For In (I4/mmm), the question is which pressure gives a basal-plane product of resistivity and mean free path of 6.817 ×10⁻¹⁶ Ω m² within 0.020 ×10⁻¹⁶ Ω m². Each run is a WC calculation in SIESTA 5.4.2. The entries for this crystal cover 0, 0.5, 1 and 2 GPa and no other settings.

Starting at 0 GPa, the run gives 6.912 ×10⁻¹⁶ Ω m². Because the first run, at the end of the range, gave too high a value, all remaining candidates lie on one side. The next is 0.5 GPa, with a result of 6.811 ×10⁻¹⁶ Ω m². This value is close enough to 6.817 ×10⁻¹⁶ Ω m², so no further runs are needed. Total: two runs. Interpolating between runs gives about 0.470 GPa for exactly 6.817 ×10⁻¹⁶ Ω m².